Finding the strain along [1-100] under uniaxial stress at which GaInSb2 (P3m1) reaches a target uniaxial stress

The aim of this numerical experiment is to find the strain along [1-100] under uniaxial stress at which the uniaxial stress of GaInSb2 (P3m1) reaches -1.703 GPa, within 0.200 GPa, using PBE calculations in VASP. Only the settings -3, -1.5, +1.5 and +3 % are admissible in the runs, which means that the search proceeds over these values alone.

At +3 %, the starting point of the search, the result is 1.613 GPa. As the current result is too high and more stretching needs more tensile stress, the search continues on the side this indicates, with +1.5 %. That run gives 0.903 GPa. Drawing a straight line through the two most recent results, we estimate that the target is reached near -4.0 %. We therefore run at -3 %, the closest available setting, and obtain -1.767 GPa. This lies within the tolerance around the target of -1.703 GPa, so the search ends here after three runs.

The runs described above are listed in the table below in the order in which they were carried out.

```json
[
  {"strain (%)": 3, "uniaxial stress (GPa)": 1.613},
  {"strain (%)": 1.5, "uniaxial stress (GPa)": 0.903},
  {"strain (%)": -3, "uniaxial stress (GPa)": -1.767}
]
```